Among 10 crystals of three elements, we want one whose bulk modulus comes to 57.32 GPa, within 7.00 GPa. Calculations run one candidate at a time with PET-OMat-S in UPET.

Below is the volume per atom of each candidate, as found in earlier calculations.

```
candidate  structure  volume per atom (Å³)
HfNiF6         Fm-3m                16.237
Fe8Co3Ni       Pm-3m                13.621
VRuN2         P4/mmm                 9.418
Ta4NiPt         I422                16.729
YGaN2           P3m1                15.159
Au3PS3           R3c                22.301
CdPb3S4         R-3m                25.397
PdRuSi2       P2_1/m                14.271
FePd3B4           Pm                 9.989
Ga5As4P          R3m                23.211
```

In earlier results for crystals of three elements, the ones whose volume per atom is larger mostly have a bulk modulus that is lower, so the volume per atom is a useful guide here.

1. The first candidate is FePd3B4, and its bulk modulus comes out as 195.01 GPa.
2. The value lies above the target, and Ta4NiPt, whose volume per atom of 16.729 Å³ is larger, is tried next. The result is 221.48 GPa.
3. The step to Ta4NiPt went against expectations and away from the target. The volume per atom alone does not decide the outcome, and we continue from here. Being too high, this points towards a larger volume per atom. The candidate CdPb3S4, with a volume per atom of 25.397 Å³, gives 55.59 GPa.

So this is the one, and no further candidates need checking.